The target is a formation energy of -0.264 eV/atom, within 0.040 eV/atom, and the candidates are 11 crystals of space group Cm that contain boron. Calculations with PBE in the unnamed plane-wave code are run for one candidate after another. Before the search begins, the volume per atom of each candidate is taken from earlier calculations and listed in the table that follows.

| candidate | volume per atom (Å³) |
|---|---|
| Fe4NiPd3B8 | 8.83 |
| Al3Ga2BN6 | 10.20 |
| GaB5Sb6 | 19.97 |
| Al3GaB2N6 | 9.14 |
| ScBN2 | 10.42 |
| Al2GaB3P6 | 16.16 |
| Ga3In3B2N8 | 12.15 |
| ScBSb2 | 21.23 |
| Fe4Ni3PdB8 | 8.22 |
| GaB5Sb2As4 | 16.82 |
| ScBP2 | 15.91 |

Previous results for crystals of space group Cm that contain boron point to a common trend, in which candidates with a larger volume per atom mostly have a higher formation energy. This trend is used to pick the next candidate.

The first calculation is for GaB5Sb6. Its formation energy comes out as 0.378 eV/atom.

The last result exceeds the target, so Ga3In3B2N8 is calculated next, with a smaller volume per atom of 12.15 Å³. It gives -0.069 eV/atom.

From the last two points, a straight line predicts a volume per atom of roughly 8.74 Å³. The nearest remaining crystal is Fe4NiPd3B8, with 8.83 Å³. It yields -0.209 eV/atom.

To bring the value down, the next candidate should have a smaller volume per atom. The choice is Fe4Ni3PdB8, at 8.22 Å³, which gives -0.278 eV/atom.

This value matches -0.264 eV/atom within the tolerance, so this crystal is the one that was looked for.